Which of 11 crystals that contain oxygen has a band gap of 4.765 eV, within 0.100 eV? Band gap is calculated for one candidate at a time with G0W0@PBEsol in VASP 6.6.1. Structure relaxation was carried out with PBEsol prior to the calculations reported here. The following table lists the known mean atomic mass of each candidate.

```json
[
  {"candidate": "ScAlO3", "structure": "P6_3/mmc", "mean atomic mass (u)": 24},
  {"candidate": "SiO2", "structure": "I4_1/amd", "mean atomic mass (u)": 20},
  {"candidate": "Si2GeSnO8", "structure": "P-1", "mean atomic mass (u)": 31},
  {"candidate": "MgZnO2", "structure": "R-3m", "mean atomic mass (u)": 30},
  {"candidate": "BaZr2PbO6", "structure": "Pmm2", "mean atomic mass (u)": 62},
  {"candidate": "YAl2InO6", "structure": "R32", "mean atomic mass (u)": 35},
  {"candidate": "MgO", "structure": "zinc blende", "mean atomic mass (u)": 20},
  {"candidate": "HgSO4", "structure": "F-43m", "mean atomic mass (u)": 49},
  {"candidate": "KNbO3", "structure": "P4mm", "mean atomic mass (u)": 36},
  {"candidate": "SnO2", "structure": "I4_1/amd", "mean atomic mass (u)": 50},
  {"candidate": "Hf2SiGeO8", "structure": "P2/m", "mean atomic mass (u)": 49}
]
```

Trend used for selection, valid for crystals that contain oxygen: a higher mean atomic mass usually goes with a smaller band gap, according to earlier results.

1. The first candidate is SnO2. Its band gap is 3.146 eV.
2. The value is too low. KNbO3, whose mean atomic mass is lower at 36 u, is calculated next and gives 2.863 eV.
3. With KNbO3, the search moved away from the target, showing that mean atomic mass is not all that counts. Since the value is below the target, SiO2 is chosen for its lower mean atomic mass (20 u). Result: 9.009 eV.
4. Fitting a straight line to the last two points gives a mean atomic mass of about 31 u. Si2GeSnO8, at 31 u, is the nearest match left. It yields 4.715 eV.

Search complete: this crystal meets 4.765 eV.